It is asked which of 12 crystals of space group C2/m has a band gap of 1.057 eV, within 0.200 eV. The band gap is calculated with r2SCAN in VASP for one candidate at a time. All calculations were performed on structures that had been relaxed with PBEsol beforehand. Values of the mean atomic mass, known beforehand for every candidate, are collected in the following table.

| candidate | mean atomic mass (u) |
|---|---|
| AlIn2Cu3O6 | 45.3 |
| NbNO | 41.0 |
| Cr3W4 | 127.3 |
| TiMoN2O2 | 34.0 |
| La4Y2O9 | 58.5 |
| Ni4SiGe | 55.9 |
| MnCr2S4 | 41.0 |
| HfSi3O8 | 32.6 |
| YAlGaN3 | 37.9 |
| Bi2Sb2Te3Se3 | 128.1 |
| ZrHfCo4Si4 | 61.8 |
| MnBi2Se4 | 112.7 |

In earlier results for crystals of space group C2/m, the band gap mostly falls as the mean atomic mass rises, a higher mean atomic mass going with a smaller band gap. This trend guides the selection. As the first candidate, NbNO is taken. Its band gap comes out as 1.993 eV. To lower the result, a crystal with a higher mean atomic mass is required, and ZrHfCo4Si4, with 61.8 u, is selected. It gives 0.000 eV. If the last two results are joined by a straight line, the target corresponds to a mean atomic mass of about 50.8 u. Among the remaining crystals, Ni4SiGe, at 55.9 u, lies nearest. It yields 0.000 eV. This result is too low, so a crystal with a lower mean atomic mass is taken next: AlIn2Cu3O6, with a mean atomic mass of 45.3 u. It gives 1.103 eV. After four runs, AlIn2Cu3O6 is found to meet the target, with 1.103 eV.